The task is to find which of 8 sheets that contain calcium has an ionisation energy of 6.4 eV, within 0.1 eV. For this, the ionisation energy of one candidate after another is calculated with PBE+D3(BJ), using GPAW.

Earlier calculations have provided the mean nearest-neighbour distance of all candidates. They are collected in the following table.

\begin{tabular}{lrr}
\hline
candidate & form & mean nearest-neighbour distance (Å) \\
\hline
CaMg2I6 & single layer & 2.9492 \\
CaMgCl4 & 2 layers & 2.5542 \\
CaMg2Cl6 & 2 layers & 2.5267 \\
CaZnCl4 & single layer & 2.5307 \\
CaHgCl4 & single layer & 2.7236 \\
CaCl2 & parallel, Cl over a deeper Cl & 2.7430 \\
CaCdBr4 & 2 layers & 2.8228 \\
CaCdCl4 & 2 layers & 2.6713 \\
\hline
\end{tabular}

Earlier results for sheets that contain calcium show that those with a larger mean nearest-neighbour distance mostly have a lower ionisation energy. This is used to guide the choice of the next candidate.

To begin with, the ionisation energy of CaCdCl4 is calculated. It is 8.0 eV.

A larger mean nearest-neighbour distance should bring the value down, so CaMg2I6 is chosen, with 2.9492 Å. Its result is 6.4 eV.

Since the result is close enough to the target, 6.4 eV, this crystal is taken as the answer.